# Finding a wanted longitudinal speed of sound among crystals of three elements

Which of 13 crystals of three elements has a longitudinal speed of sound of 4.759 km/s, within 0.200 km/s? We calculate the longitudinal speed of sound one candidate at a time with PET-OMat-S in UPET.

Earlier calculations give the volume per atom of each candidate, listed below.

| candidate | structure | volume per atom (Å³) |
|---|---|---|
| La2In8Co | P4/mmm | 25.297 |
| NiPdGe2 | Pmm2 | 14.728 |
| MnFe2Co | P2/m | 11.322 |
| Cu2PdSn | Pmn2_1 | 15.107 |
| VCr4N5 | R-3m | 8.785 |
| In2NiAg | Heusler | 18.095 |
| Pd4Si3Ge | Pm | 15.463 |
| HfTa2N3 | P-6m2 | 11.301 |
| Ti5VN6 | C2/m | 9.483 |
| Y3HfN4 | Cmmm | 13.753 |
| Mg3ZnSe4 | P-43m | 26.133 |
| NbWMo2 | Cmmm | 16.449 |
| FeCoPt2 | R-3m | 13.823 |

In earlier results for crystals of three elements, volume per atom and longitudinal speed of sound mostly move in opposite directions: a larger volume per atom tends to mean a lower longitudinal speed of sound.

We start with NiPdGe2, whose longitudinal speed of sound comes out as 4.422 km/s. With the result below the target, the next choice is Y3HfN4, which has a smaller volume per atom of 13.753 Å³. Its result is 6.885 km/s. Since the result is above the target, we pick a crystal with a larger volume per atom, namely FeCoPt2 (13.823 Å³). It gives 4.471 km/s. After three runs, the search ends without a match. Judging by the results so far and the rule that guided the search, the crystal we want should have a volume per atom between 13.753 Å³ and 13.823 Å³, but none of the untried candidates falls in that range. The closest result came from FeCoPt2, at 4.471 km/s.